### Selection from crystals that contain sulfur by density

For 10 crystals that contain sulfur, the aim was to find one with a density of 5.85 g/cm³, within 0.10 g/cm³. The density was obtained one candidate at a time, with PBEsol in VASP 6.6.1.

Known values of the mean atomic mass for all candidates are listed below.

| candidate | structure | mean atomic mass (u) |
|---|---|---|
| La4Se3SO2 | Pmc2_1 | 85.66 |
| ZnAg2SnS4 | Aem2 | 66.01 |
| Na4SeS | Pmmn | 33.83 |
| Mg2Hg4Te3S3 | P3m1 | 110.83 |
| ZnGa2S4 | P1 | 47.58 |
| MgCdS2 | I-42d | 50.21 |
| LiSbS2 | Pmmm | 48.21 |
| Sc2SeS | P4/mmm | 50.24 |
| CdHg2S3 | Imm2 | 101.63 |
| Sc2CS | R3m | 33.50 |

The candidates were chosen with the help of earlier results for crystals that contain sulfur, in which a higher mean atomic mass mostly goes together with a higher density.

1. A value of 6.36 g/cm³ was obtained for Mg2Hg4Te3S3, the first candidate.
2. Too high a result was obtained, and the next candidate, CdHg2S3, was picked for its lower mean atomic mass of 101.63 u. Its result is 6.68 g/cm³.
3. The rule of thumb did not hold for CdHg2S3: its result lies further from the target. So more than the mean atomic mass counts, and further candidates were calculated. To bring the result down, La4Se3SO2 was taken next, as its mean atomic mass of 85.66 u is lower. It gave 5.87 g/cm³.

This lies within the tolerance, and the search was stopped after three runs, with this crystal as the result.